Selecting from crystals with the rock-salt structure by net spin moment per atom

Among 9 crystals with the rock-salt structure, one with a net spin moment per atom within 0.100 μB of 1.003 μB is sought. Calculations with PBE in Elk are run for one candidate at a time. For the crystal structures, a prior relaxation with PBEsol was used.

From earlier calculations, the candidates have the following values of the density of states near the Fermi level.

```
candidate,DOS within 0.2 eV of the Fermi level (states/eV per atom)
NiO,0.7
MnN,0.6
CoH,0.6
GdS,0.8
GdP,0.1
MnS,0.6
GdAs,0.1
CeTe,3.9
CrN,1.2
```

For crystals with the rock-salt structure, earlier results suggest that the net spin moment per atom is mostly smaller where the density of states near the Fermi level is higher. Candidates are chosen with this in mind. Starting with GdP, the calculation gives 3.491 μB. Since the value is above the target, a candidate with a higher density of states near the Fermi level is chosen: GdS, at 0.8 states/eV per atom. Its result is 3.387 μB. Too high. The search turns to CeTe, whose density of states near the Fermi level of 3.9 states/eV per atom is higher, and finds 0.496 μB. With the result too low, CrN follows, having a lower density of states near the Fermi level of 1.2 states/eV per atom. It gives 1.013 μB. Here the search is complete. This is the crystal that matches 1.003 μB.